At which share of Sc replaced by Y does the volume per atom of ScInO3 (R3c) come to 12.944 Å³, within 0.070 Å³? Calculations with PBE, run in Quantum ESPRESSO, are used to find out. Runs can be carried out at 0, 25, 50, 75 and 100 %, and nowhere in between.

The search begins at 75 %, which gives 13.620 Å³.

The value is above the target. One run alone does not indicate the direction, so a second is made at 25 %, giving 12.910 Å³.

This meets the target within the tolerance, so the search is complete after two runs.